Among 9 crystals that contain gallium, we search for a shear modulus of 36.1 GPa, with a tolerance of 1.0 GPa. The shear modulus is calculated for one candidate after another, with PET-OMat-S in UPET 0.3.1. For each candidate, the volume per atom is already known from earlier calculations. The table shows these values.

```
candidate,structure,volume per atom (Å³)
Ga7SbAs6,I-4m2,24.678
Sc3Ga5N8,P3m1,12.870
ScGaN2,Pmn2_1,13.073
GaIn2TlSb4,Pm,35.440
GaAlSb2,R3m,30.131
Ga6Sb2AsP3,P1,24.115
Li2AlGaO4,Pmn2_1,10.642
LiGaSi,half-Heusler,16.914
AlGa2As2N,Cm,18.844
```

Earlier results for crystals that contain gallium show a trend. Those with a larger volume per atom mostly have a lower shear modulus. I used this to choose the next candidate.

For ScGaN2, the first candidate, we get 59.2 GPa.

This is too high. So we pick a crystal with a larger volume per atom: Ga7SbAs6, with 24.678 Å³. It gives 35.9 GPa.

That matches the target of 36.1 GPa within the tolerance. The search ends with this crystal.